For HfMo3N4 (C2/m), I determine with MACE-MPA-0 calculations in MACE 0.3.16 the strain along [100] under uniaxial stress at which the mean nearest-neighbour distance comes to 2.195 Å within 0.001 Å. I could only run calculations at 0, +1.2, +2.4 and +3.6 %, so the answer is restricted to these settings.

At +2.4 %, the first calculation yields 2.192 Å. Since the result is too low and one run does not indicate the direction, I add a run at +3.6 %, which gives 2.188 Å. A straight line through the last two runs reaches the target at about +1.5 %. The nearest available setting is +1.2 %, which gives 2.195 Å. This matches the target of 2.195 Å within the tolerance, so I stopped the search after three runs.

The following table collects these runs in the order I made them.

\begin{tabular}{lr}
\hline
strain (\%) & mean nearest-neighbour distance (Å) \\
\hline
2.4 & 2.192 \\
3.6 & 2.188 \\
1.2 & 2.195 \\
\hline
\end{tabular}